Among 10 films with (11-20) faces, we seek one with a maximum atomic spin moment of 2.904 μB within 0.080 μB. The maximum atomic spin moment is calculated for one candidate at a time with PBEsol in Quantum ESPRESSO.

Earlier calculations provide the mean nearest-neighbour distance for every candidate, as summarised in the following table.

```
candidate	crystal structure	film	mean nearest-neighbour distance (Å)
Mn2SeS(11-20)	P3m1	6.0 Å	2.3330
CoCu(11-20)	WC type	6.1 Å	2.3590
Fe2AsI(11-20)	P-6m2	7.5 Å	2.4074
FePd(11-20)	R-3m	8.0 Å	2.5319
MgNiO2(11-20)	R-3m	7.4 Å	1.9990
KCrS2(11-20)	R-3m	7.2 Å	2.4970
Cr2SbTe(11-20)	P-6m2	6.0 Å	2.6579
NbVN2(11-20)	P-6m2	5.7 Å	1.9879
Co2Cu3Ru(11-20)	–	7 Å, Ru at the surface	2.4109
CrTe(11-20)	NiAs type	8.1 Å	2.7136
```

Earlier results for films with (11-20) faces show that those with a larger mean nearest-neighbour distance mostly also have a larger maximum atomic spin moment. This tendency guides the choice of candidates.

The search starts with CrTe(11-20), which gives 3.510 μB.

This result is too high, so a crystal with a smaller mean nearest-neighbour distance is chosen next: FePd(11-20), with a mean nearest-neighbour distance of 2.5319 Å. It gives 3.020 μB.

A linear estimate places the target at a mean nearest-neighbour distance of about 2.4889 Å. Among the candidates still available, KCrS2(11-20) (2.4970 Å) lies nearest and returns 2.680 μB.

Based on the results obtained so far and the rule guiding the search, the desired crystal would be expected to have a mean nearest-neighbour distance between 2.4970 Å and 2.5319 Å. None of the remaining candidates falls within this interval, so the search concludes without a match after three runs. The closest result was that of FePd(11-20), at 3.020 μB.